Among 10 crystals that contain niobium, I searched for one with a net spin moment per atom of 0.40 μB, to within 0.01 μB, calculating candidates one by one with rSCAN in VASP. I used structures relaxed with PBEsol as input for these calculations. From earlier calculations I already have the density of states near the Fermi level for every candidate, listed below.

| candidate | DOS within 0.2 eV of the Fermi level (states/eV per atom) |
|---|---|
| NbFeCoSi (F-43m) | 0.2 |
| TiNb2O6 (P-3m1) | 0.9 |
| TiNbCrN3 (P3m1) | 0.3 |
| Nb4CrN5 (P-6m2) | 0.2 |
| Nb3Co3SiGe2 (P-62m) | 0.7 |
| ZrNbVN3 (Imm2) | 0.4 |
| NbRuO4 (Cmmm) | 0.5 |
| Nb2VN3 (Immm) | 0.4 |
| NbCr2AlSe6 (R3) | 0.2 |
| TiNbO4 (I-4m2) | 0.4 |

The choice is guided by earlier results for crystals that contain niobium, where a higher density of states near the Fermi level has mostly come with a smaller net spin moment per atom.

The first candidate is Nb3Co3SiGe2, and its net spin moment per atom comes out as 0.26 μB.

To bring the value up I go to a lower density of states near the Fermi level: NbRuO4 at 0.5 states/eV per atom gives 0.18 μB.

NbRuO4 did not behave as the rule of thumb predicts and moved the value away from the target. I conclude that the density of states near the Fermi level is not everything and continue. To bring the value up I go to a lower density of states near the Fermi level: NbFeCoSi at 0.2 states/eV per atom gives 0.50 μB.

Going by a straight line through the last two results, the target lies near a density of states near the Fermi level of 0.3 states/eV per atom. The closest remaining candidate is TiNbCrN3, at 0.3 states/eV per atom, which gives 0.40 μB.

This is the crystal I was looking for.